# Picking a crystal from crystals that contain tellurium to match a set volume per atom

Problem: which of 14 crystals that contain tellurium has a volume per atom of 19.22 Å³, within 0.50 Å³? I calculate the volume per atom with r2SCAN+rVV10 in VASP, one candidate at a time.

The mean atomic mass of each candidate is already known and listed below.

\begin{tabular}{lr}
\hline
candidate & mean atomic mass (u) \\
\hline
WMoTeSe3 (P-3m1) & 107.4 \\
In4TeSe2S (P3m1) & 97.1 \\
W2TeS3 (Pmc2\_1) & 98.6 \\
ZrMoTe2S2 (P-6m2) & 84.4 \\
GeSb2Te4 (R3m) & 118.1 \\
HfTe2 (P6\_3/mmc) & 144.6 \\
GeSb2Te2S2 (R3m) & 90.8 \\
GeBiSbTe4 (Pm) & 130.5 \\
BiSbTe3 (R3m) & 142.7 \\
Ga2HgTe4 (I-4) & 121.5 \\
Nb3Au2TeS6 (P-62m) & 82.7 \\
MgSnTe2 (P4/mmm) & 99.6 \\
CdMoTeO6 (P-42\_1m) & 48.0 \\
GeSb4Te7 (P-3m1) & 121.1 \\
\hline
\end{tabular}

Earlier results for crystals that contain tellurium show that those with a higher mean atomic mass mostly have a larger volume per atom. I use this to choose the next candidate.

The first candidate is W2TeS3. Its volume per atom is 20.09 Å³. Too high. I move to a lower mean atomic mass and choose In4TeSe2S (97.1 u), which gives 30.33 Å³. Contrary to the rule of thumb, In4TeSe2S brings me further from the target. I note that the mean atomic mass is not all that counts and carry on. To bring the value down I need a lower mean atomic mass, so I calculate CdMoTeO6 (48.0 u) and find 13.84 Å³. Since that falls short, I pick Nb3Au2TeS6, with the higher mean atomic mass of 82.7 u. Its result is 19.22 Å³. This is the crystal I was looking for, found after four runs.